**Search for a specified band gap among crystals of space group R3m**

This memo describes a search among 9 crystals of space group R3m for one with a band gap of 0.346 eV, within 0.060 eV. Candidates are calculated one by one with PBE+D4 in CP2K.

The candidates and their formation energy, as obtained in earlier calculations, are listed in the table below.

```json
[
  {"candidate": "GaIn6As5N2", "formation energy (eV/atom)": 0.01},
  {"candidate": "Mg4ZnCd3Te8", "formation energy (eV/atom)": -0.65},
  {"candidate": "BiTe3", "formation energy (eV/atom)": 0.02},
  {"candidate": "MgZnSe2", "formation energy (eV/atom)": -0.92},
  {"candidate": "InSbSe3", "formation energy (eV/atom)": -0.39},
  {"candidate": "MgZn3CdS5", "formation energy (eV/atom)": -0.97},
  {"candidate": "AlGaSbN", "formation energy (eV/atom)": -0.13},
  {"candidate": "As2Te2S", "formation energy (eV/atom)": -0.05},
  {"candidate": "B2SbAs", "formation energy (eV/atom)": 0.25}
]
```

Within crystals of space group R3m, earlier results show a smaller band gap for most of those with a higher formation energy. This serves as a guide in choosing among the candidates.

A first calculation, for Mg4ZnCd3Te8, gives 1.174 eV.

With the result too high, a candidate with a higher formation energy is selected, namely AlGaSbN at -0.13 eV/atom. It yields 0.000 eV.

The linear estimate based on the last two results corresponds to a formation energy of approximately -0.28 eV/atom. The next candidate is therefore InSbSe3, with -0.39 eV/atom, which gives 0.351 eV.

This is the crystal that was sought, and the search ends.